Finding a target effective hole mass among crystals of four elements

Among 11 crystals of four elements, one is sought with an effective hole mass of 2.3 mₑ, within 0.1 mₑ. Since each effective hole mass must be calculated with rev-vdW-DF2 in CP2K, the candidates are taken one by one. The geometries entering these calculations come from an earlier relaxation with PBEsol.

Earlier calculations give the minimum direct gap for each candidate, as shown below.

| candidate | structure | minimum direct gap (eV) |
|---|---|---|
| Cu8SeSO2 | F-43m | 1.2 |
| LuAlGa2S6 | R3 | 1.3 |
| YSc2Al2N5 | Immm | 0.8 |
| MgHfAl2O6 | P4/mmm | 2.9 |
| Mg2Sn2SeS3 | Pm | 0.7 |
| Al2GaIn3N6 | Cm | 0.9 |
| Sc2AlGa2N5 | R3m | 1.3 |
| YScNb2O8 | P2 | 3.5 |
| MgPb3Te2Se2 | R3m | 0.5 |
| YSc2InN4 | P2/m | 0.8 |
| Sc2InBN4 | P2/m | 1.2 |

Among crystals of four elements, a larger minimum direct gap has mostly been found together with a larger effective hole mass in earlier results. The search makes use of this.

The search opens with Mg2Sn2SeS3. Its effective hole mass is 0.3 mₑ. This is too low, so a crystal with a larger minimum direct gap is chosen next: YScNb2O8, with a minimum direct gap of 3.5 eV. It gives 2.3 mₑ. Since this is within the tolerance, this crystal is the one that was looked for.